Calculations with r2SCAN, run in GPAW 26.7.0, were used to find the thickness of a film with (110) faces that brings the ionisation energy of AlAs (zinc blende) to 5.671 eV, allowing a deviation of 0.020 eV. Calculations for this entry are available only at 4, 8, 12.1 and 16.1 Å.

The first run, at 12.1 Å, gives 5.622 eV. The value is too low so far, and with a single data point the direction is not yet known. The second run, at 16.1 Å, comes out at 5.613 eV. Since the step led away from the target, the next setting, 4 Å, lies on the opposite side. It gives 5.952 eV. With the target bracketed by the runs at 4 Å and 12.1 Å, a setting in between, 8 Å, is chosen, and it yields 5.664 eV. The result lies within the allowed deviation from the target, so the search ends after four runs.